Here we search for the biaxial strain in the (001) plane that gives TaNbO5 (P2_1/m) a minimum direct gap of 1.808 eV, within 0.020 eV. Each run is a calculation with PBEsol in GPAW. Only the settings 0, +1.2, +2.4 and +3.6 % can be used for the runs, so we have to pick from this list.

At 0 %, the first calculation gives 2.125 eV.

Here is what we know so far: the first run used the end of the range, and its value is too high. The remaining settings all lie on one side of it. Trying +2.4 % next, we get 1.800 eV.

We have hit the target of 1.808 eV closely enough, so no more runs are needed. In total the search took two runs.

An interpolation between the runs puts the exact value of 1.808 eV at about +2.34 %.